The density of Co2NiS4 (spinel) is to be brought to 5.162 g/cm³, within 0.006 g/cm³, by choosing the biaxial strain in the (001) plane. Calculations use PBEsol in VASP 6.6.1. Only the settings -0.75, 0, +0.75 and +1.5 % are available for calculation.

Run 1 is at 0 % and gives 5.207 g/cm³. The search has so far given a value that is too high. We used the fact that stretching a crystal usually lowers its density to choose the next setting. That setting is +0.75 %. The result is 5.163 g/cm³. The target is met within the tolerance. The search ends with this run.